Finding the biaxial strain in the (0001) plane that gives Si3N4 (P31c) a chosen band gap

For Si3N4 (P31c), the question is which biaxial strain in the (0001) plane brings the band gap to 4.480 eV within 0.020 eV. Calculations with PBE in VASP 6.6.1 were used to find out. It should be said that runs could only be carried out at -1, -0.5, 0, +0.5 and +1 %, and no intermediate settings were considered.

The first run, at -0.5 %, gives 4.753 eV.
Since this is too high and a single run gives no direction, a second run followed at -1 %, giving 4.845 eV.
A straight line through the last two runs reaches the target at about +0.98 %. The nearest available setting is +1 %, which gives 4.467 eV.
With 4.467 eV at +1 %, the target is met, and three runs were needed altogether.